Our aim is a mean nearest-neighbour distance of 2.327 Å for CoAuSi4 (R-3m), within 0.001 Å, by choosing the biaxial strain in the (10-10) plane. We find the right setting through PET-OMAD-S calculations done with UPET. We are restricted here to a fixed set of settings, namely -0.8, 0, +0.8 and +1.6 %.

Our starting point is 0 %. There the result is 2.336 Å. We know that stretching a crystal usually moves its atoms apart. With the current value too high, this points to -0.8 % as the next setting, and the run there gives 2.327 Å. This is within the tolerance, so the search ends here.